### On the mean nearest-neighbour distance of crystals that contain platinum and the choice of a crystal with a set value

Which of 13 crystals that contain platinum comes to a mean nearest-neighbour distance of 2.6050 Å, within 0.0100 Å, was determined through successive MACE-MPA-0 calculations in MACE, one candidate per run.

Each candidate's mean atomic mass, which is known in advance, appears in the following table.

```
candidate	mean atomic mass (u)
Hg2Pt2O7 (Fd-3m)	82.12
PtGe (P2_13)	133.86
CoPtSiGe (P2_1)	88.68
AlCoAgPt (F-43m)	97.22
CoPt (P4/mmm)	127.01
FeCoNi3Pt3 (P-4m2)	109.51
Zr2Pt2Si3Ge (Pmm2)	91.19
PdPt3Si4 (I4mm)	100.50
Pd2Pt (CdI2 type)	135.97
NiCu7Ag2Pt2 (Pmmm)	92.45
PdPt3S4 (Fmmm)	102.49
Fe3CoNiPt (P4mm)	80.04
Fe2Ni2PdPt3 (Pmmm)	115.09
```

For crystals that contain platinum, earlier calculations indicate that the mean nearest-neighbour distance is mostly larger where the mean atomic mass is higher. The search made use of this.

1. The first candidate is AlCoAgPt, whose mean nearest-neighbour distance comes out as 2.6661 Å.
2. Too high a value calls for a lower mean atomic mass, so Zr2Pt2Si3Ge, with 91.19 u, follows and gives 2.5806 Å.
3. A straight line through the last two results puts the target at a mean atomic mass of about 92.91 u. Of the remaining candidates, NiCu7Ag2Pt2 comes closest with 92.45 u, and it gives 2.6120 Å.

Its result meets the target of 2.6050 Å within the tolerance, which identifies it as the crystal sought.